**Matching a target electron affinity within films with (110) faces**

Among 12 films with (110) faces, we look for one with an electron affinity of 2.7 eV within 0.1 eV, calculating candidates one at a time with HSE06@PBE in GPAW. Before the calculations, each structure was relaxed with PBE.

Earlier calculations give the following values of band gap for the candidates.

```
candidate      crystal structure                    film  band gap (eV)
SiC(110)             zinc blende         9.3 Å, H-capped           2.99
NaLaO2(110)                    –  8 Å, La at the surface           2.99
In2Se3(110)                 Imm2                   7.7 Å           2.30
NaGe2N3(110)              Cmc2_1                  10.1 Å           3.13
Ga5Sb3P2(110)                  –  11 Å, P at the surface           0.64
SnS2(110)                  Fd-3m                  10.5 Å           1.74
Li2BrCl(110)              P4/mmm                   5.3 Å           6.46
BaSrO2(110)               P4/mmm                   8.2 Å           3.18
ZrHfO4(110)               I4_1/a                   7.2 Å           5.51
HfC(110)             zinc blende                   7.1 Å           1.03
SnC(110)             zinc blende         5.4 Å, H-capped           3.06
BP(110)              zinc blende                  16.1 Å           1.20
```

The choice uses the trend found earlier for films with (110) faces: a larger band gap mostly comes with a smaller electron affinity. Ga5Sb3P2(110) comes first and gives 4.4 eV. Too high. The next candidate has a larger band gap: SiC(110), at 2.99 eV, gives 2.7 eV. This crystal matches the target of 2.7 eV within tolerance and is the one sought, found after two runs.